We have 9 crystals of space group P3m1 that contain nitrogen and want one with a mean nearest-neighbour distance of 2.075 Å, give or take 0.010 Å. Each candidate gets its own PET-MAD-S 1.6 calculation in UPET 0.3.1. The following table gives the known mean atomic mass of each candidate.

| candidate | mean atomic mass (u) |
|---|---|
| Ti2VCN2 | 31.1 |
| Ti3TaAl2N2 | 50.8 |
| YAlIn2N4 | 50.2 |
| Al2In4PN5 | 51.2 |
| Nb2VCN2 | 46.1 |
| ScGa2B3N6 | 25.1 |
| HfTa2CN2 | 96.7 |
| Al2Ga3BiN6 | 46.3 |
| Al2GaInN4 | 36.8 |

For crystals of space group P3m1 that contain nitrogen, earlier results link the two properties: where the mean atomic mass is higher, the mean nearest-neighbour distance is mostly larger too. That pattern steers the search.

First up is ScGa2B3N6, yielding 1.696 Å.

The result falls short. The next candidate, Al2In4PN5, has a higher mean atomic mass of 51.2 u and yields 2.080 Å.

This is the crystal the search is after, found after two runs.